Target for BaCa2F6 (P-3m1): electron affinity of 1.00 eV, tolerance 0.02 eV. The setting varied is thickness of a film with (10-10) faces. Calculations use HSE06@PBE in GPAW. Geometry came from a prior PBEsol relaxation. Runs are possible only at 3.5, 7, 10.5 and 14 Å.

The starting run, at 14 Å, yields 0.96 eV.

Too low on the first run, which already used an extreme setting. The search can only continue on the opposite side. 10.5 Å gives 1.01 eV. Close enough to the target of 1.00 eV. Search finished.